The question is at which biaxial strain in the (001) plane the Fermi velocity of Fe (bcc) reaches 3.88 ×10⁵ m/s, within 0.02 ×10⁵ m/s. This is answered by calculations with PBE in GPAW. Only a fixed set of settings can be used for the runs, namely 0, +1, +2 and +3 %.

A first calculation was made at +2 %, giving 3.77 ×10⁵ m/s.

Because the value lies below the target and the direction is unknown after one run, a run at +1 % followed. It gives 3.88 ×10⁵ m/s. This falls within the tolerance, so the search is complete after two runs.